The task is to find the strain along [111] under uniaxial stress that brings the maximum zone-centre phonon frequency without LO shift of BP (zinc blende) to 812.2 cm⁻¹, within 3.0 cm⁻¹. Calculations with PBEsol in Quantum ESPRESSO 7.5 answer it. At present the workflow accepts just the settings -4.5, -3, -1.5 and 0 %.

The first run, at -4.5 %, gives 871.6 cm⁻¹. At the outermost setting the first run gives a value that is too high. The remaining candidates all lie on one side, and the next run, with -1.5 %, gives 832.4 cm⁻¹. By a linear estimate, the target lies at about 0.0 %. The run at 0 %, the nearest available setting, gives 811.1 cm⁻¹. This is within the tolerance, so the search ends.